This search goes through 8 films with (110) faces, one at a time, until one shows an ionisation energy of 5.180 eV within 0.060 eV. Method: AM05 in SIESTA. Structures were relaxed beforehand with PBE. From earlier calculations, band gap for each candidate is as follows.

```
candidate,crystal structure,film,band gap (eV)
Ge(110),diamond,"4.1 Å, H-capped",1.9
MgO(110),zinc blende,4.9 Å,2.5
InCuSe2(110),I-42d,4.2 Å,1.4
GaAgSe2(110),I-42d,4.3 Å,2.3
GeSn(110),zinc blende,"8.8 Å, H-capped",0.6
GePb(110),zinc blende,4.6 Å,0.4
SiO2(110),I-4,12.5 Å,3.9
ZnSe(110),zinc blende,10.1 Å,1.9
```

Earlier results for films with (110) faces show that those with a larger band gap mostly have a higher ionisation energy. This guides the choice.

The first candidate is SiO2(110). Its ionisation energy comes out as 8.145 eV. That is too high, so the next candidate should have a smaller band gap: InCuSe2(110), with 1.4 eV, which gives 5.214 eV. This is the crystal sought, and the search ends.